Which pressure gives Cu3Au4PdSn4 (C2/m) a lattice parameter c of 5.85 Å, to within 0.01 Å? This is determined by calculations with PET-OMat-S in UPET. The choice of setting is restricted to 0, 1.5, 3 and 6 GPa.

The search begins at 0 GPa, which gives 5.89 Å. Because pressure usually shortens the lattice parameters, a value that is too high calls for a move toward 3 GPa. That run gives 5.81 Å. A linear estimate from the last two runs puts the target near 1.5 GPa. The next run is at 1.5 GPa, the closest setting available, and gives 5.85 Å. That meets the target of 5.85 Å. Search complete.